### Finding the biaxial strain in its plane at which ZrTiSe4 (single layer) has a given mean nearest-neighbour distance

Exercise: at which biaxial strain in its plane does the mean nearest-neighbour distance of ZrTiSe4 (single layer) reach 2.5867 Å, within 0.0009 Å? We answer this with calculations using PBEsol in GPAW 26.7.0. The allowed settings are -1, 0, +1 and +2 %. We cannot run a calculation at any other setting.

Start with 0 %. The calculation returns 2.5746 Å. We have a value that is too low. It is known that stretching a crystal usually moves its atoms apart. This points to +1 % as the next setting. That run gives 2.5813 Å. The last two runs define a straight line. On it, the target lies at roughly +1.8 %. The closest setting we can use is +2 %, which gives 2.5866 Å. The target of 2.5867 Å is reached within the tolerance. The search ends after three runs.